Screening crystals that contain oxygen by minimum direct gap

To find a crystal with a minimum direct gap of 3.688 eV, within 0.060 eV, among 10 crystals that contain oxygen, we calculate the minimum direct gap of the candidates one by one, with HSE06 in the unnamed code. Before these calculations, the structures had been relaxed with a different method, PBEsol.

The following table shows the mean atomic mass, which is known for every candidate.

| candidate | structure | mean atomic mass (u) |
|---|---|---|
| TlHO2 | Pa-3 | 59 |
| ZrSnPb2O6 | Pmm2 | 72 |
| NbInPb2O6 | Amm2 | 72 |
| ZnAlGaO4 | R3m | 32 |
| MgZnO2 | C2/m | 30 |
| Na6WSiO8 | P2 | 30 |
| ZrSiGe2O8 | Cmm2 | 33 |
| ZrHfGe2O8 | C222 | 45 |
| MgSc2HfO6 | R3 | 39 |
| BaTiO3 | cubic perovskite | 47 |

Among crystals that contain oxygen, a higher mean atomic mass has mostly gone with a smaller minimum direct gap in earlier results. We use this to decide which candidate to try.

We start with Na6WSiO8, which gives 4.546 eV.

Since the value is too high, we pick a candidate with a higher mean atomic mass. That is MgSc2HfO6, at 39 u, which yields 6.487 eV.

MgSc2HfO6 did not behave as the rule of thumb predicts, since its result moved away from the target. So the mean atomic mass is not everything, and we continue. We are above the target, so we move to a higher mean atomic mass and take ZrSnPb2O6 (72 u). The result is 3.715 eV.

So this is the crystal in question, and no further candidates need to be checked.